Finding the share of Al replaced by In that gives Al6SbAs3P2 (Cm) a target lattice parameter c

For Al6SbAs3P2 (Cm), the share of Al replaced by In is sought at which the lattice parameter c comes to 6.684 Å (within 0.020 Å). Calculations with PBE in the unnamed plane-wave code were used for this. The available settings are limited to 0, 16.7, 66.7, 83.3 and 100 %.

A first calculation was made at 16.7 %, giving 6.734 Å. Too high a value is obtained. To find the direction, a further run was made at 0 %, with a result of 6.650 Å. The closest result is 6.650 Å, obtained with 0 %, and it is still outside the tolerance. The target of 6.684 Å lies between the results for 0 % and 16.7 %, which are neighbouring settings, so no further setting can be tried. Linear interpolation gives about 7 % as the point where the target would be reached.